# Which biaxial strain in the (001) plane brings Si2GeO6 (C2) to the wanted volume per atom?

The task is to find the biaxial strain in the (001) plane that brings the volume per atom of Si2GeO6 (C2) to 12.8 Å³, within 0.1 Å³. Calculations with PBEsol in VASP answer it. At present the workflow accepts just the settings -4.5, -3, -1.5 and 0 %.

We start at 0 % and get 13.1 Å³. The result so far is too high. Since stretching a crystal usually gives it more volume, the search moves to −1.5 %, which gives 12.8 Å³. This lies within the tolerance, and the search closes after two runs.